## The thickness of a film with (001) faces at which YN (rock salt) reaches a given band gap

The runs below search for the thickness of a film with (001) faces that gives YN (rock salt) a band gap of 0.569 eV, allowing 0.007 eV either way. They were done with r2SCAN in VASP 6.6.1. The settings covered by the runs are 7.4, 12.3, 17.2 and 22.1 Å. No other settings can be checked with this data.

At 17.2 Å, the first calculation gives 0.584 eV. Since the value is too high and the direction is not yet known, a second run is made at 12.3 Å. The result is 0.630 eV. Going in that direction made the result worse, so the run at 22.1 Å, on the other side, comes next and gives 0.566 eV. This is within the tolerance, and the search ends after three runs.